Target: a density of 11.13 g/cm³ for LuTaO4 (P-4m2), within 0.04 g/cm³. The setting varied is pressure, and each run is carried out with PBEsol in VASP 6.6.1. The workflow supports runs at the following settings only: 0, 5, 10 and 15 GPa.

The search begins with a run at 0 GPa. The result is 10.51 g/cm³.

At this point the result is too low. It is known that pressure raises the density, so the search moves to 10 GPa, obtaining 11.01 g/cm³.

This moves towards the target without reaching it. Continuing in the same direction, 15 GPa gives 11.23 g/cm³.

Between 10 GPa and 15 GPa, which are neighbours among the available settings, the result passes through 11.13 g/cm³ without either run landing within the tolerance. The closest result is 11.23 g/cm³, from 15 GPa. Interpolating linearly gives an estimate of about 12.7 GPa.

The following table records each of the runs in turn, from first to last.

```
pressure (GPa)  density (g/cm³)
0                         10.51
10                        11.01
15                        11.23
```